## Reaching a set maximum atomic spin moment in VMnAs2Br2 (Pm) by adjusting the pressure

At which pressure does the maximum atomic spin moment of VMnAs2Br2 (Pm) come to 2.77 μB, within 0.01 μB? Calculations with PBEsol in GPAW answer this. Results are available for 0, 0.5, 1 and 1.5 GPa, and nowhere in between.

A first calculation at 1 GPa yields 2.67 μB. This is too low, and one run does not show which way to go, so a second run follows at 0.5 GPa. It gives 2.77 μB. That result is close enough to 2.77 μB, and the search stops after two runs.